# Controlling the volume per atom of NbPbNO2 (P4/mmm) by pressure

The question is at which pressure the volume per atom of NbPbNO2 (P4/mmm) reaches 12.93 Å³, within 0.03 Å³. Calculations with LDA in Quantum ESPRESSO answer it. Calculations are available only at 0, 3, 6 and 12 GPa, so the answer must be chosen from these settings.

The first run, at 12 GPa, gives 12.31 Å³. The value so far is too low. Since pressure lowers the volume per atom, the next run uses 6 GPa, which gives 12.60 Å³. The last two points, joined by a straight line, meet the target at roughly -0.8 GPa. The closest available setting is 0 GPa, with a result of 12.94 Å³. This agrees with the target of 12.93 Å³ within the tolerance, so the search ends after three runs.